Screening crystals that contain tin for a target formation energy

Which of 11 crystals that contain tin has a formation energy of -0.1056 eV/atom, within 0.0200 eV/atom? I calculate the formation energy with PBE+D3(BJ) in VASP 6.6.1, one candidate at a time. The table gives the mean nearest-neighbour distance of each candidate, taken from earlier calculations.

```
candidate  structure  mean nearest-neighbour distance (Å)
TaSnS4         P-6m2                                 2.54
NbSn3Te8       P-6m2                                 2.97
NbSnS4         P-6m2                                 2.54
TaSn3Se8        P2/m                                 2.66
SnSe2           Pa-3                                 2.74
W2Sn2SeS7         Pm                                 2.41
PtSnSe4         P2/m                                 2.57
VSn2Se6        P-3m1                                 2.65
W3SnS8          Imm2                                 2.43
VSnS4          P-6m2                                 2.48
HfSnS4          P2/m                                 2.55
```

Earlier results for crystals that contain tin show that those with a larger mean nearest-neighbour distance mostly have a higher formation energy. I use this to choose the next candidate.

The search begins with W3SnS8. Its formation energy is -0.6128 eV/atom. Below the target. A crystal with a larger mean nearest-neighbour distance comes next, SnSe2 with 2.74 Å, giving -0.1686 eV/atom. The result is below the target. Next is NbSn3Te8, with a larger mean nearest-neighbour distance of 2.97 Å, which gives -0.0969 eV/atom. The result lies within the tolerance, so this crystal is the one sought.